Finding the share of W replaced by Nb that gives W3Mo2 (Fmmm) a chosen lattice parameter c

The target is a lattice parameter c of 22.384 Å for W3Mo2 (Fmmm), with a tolerance of 0.003 Å. We vary the share of W replaced by Nb and calculate each setting with MACE-MPA-0 in MACE. The choice is limited to 0, 4.76, 8.33 and 16.67 %. Runs at other settings are not possible.

We start at 0 % and obtain 22.364 Å.
Because the first run already sat at the end of the range and came out too low, every remaining setting lies on one side of it. We therefore continued with 8.33 % and obtained 22.395 Å.
Drawing a straight line through the last two results, we expect the target at about 5.4 %. The nearest setting we can use is 4.76 %, and it gives 22.385 Å.
This meets the target of 22.384 Å within the tolerance, so no further runs are needed.